### A crystal with the wanted minimum direct gap among crystals that contain zinc

This report tracks a search among 12 crystals that contain zinc for a minimum direct gap of 0.7 eV within 0.1 eV, using r2SCAN in the unnamed plane-wave code, one candidate per run.

The mean atomic mass is available for all candidates:

```
candidate    structure  mean atomic mass (u)
Ca2ZnO3          P-3m1                  32.3
MgZnSn4O10        Amm2                  45.3
ScZnAlO4           R3m                  28.8
ScZn2Te3F        P-6m2                  82.5
ZnSiP2           I-42d                  38.9
ZnCuAgSiS4         I-4                  49.1
ZnCd4Te3Se2        R3m                 105.6
SrZnF4          Cmc2_1                  38.2
MgZn2WO6          I4/m                  43.5
MgZn2PbTe4       P-4m2                 109.1
ZnCdHgTe3         P3m1                 126.9
ZnCd2S3             C2                  64.4
```

For crystals that contain zinc, earlier results link a higher mean atomic mass mostly to a smaller minimum direct gap. The next candidate is chosen accordingly.

Run 1, ScZnAlO4: 3.8 eV.

This is too high, so next is a crystal with a higher mean atomic mass: ZnCd4Te3Se2, with 105.6 u. It gives 0.7 eV.

This crystal is therefore the one looked for. Search complete after two runs.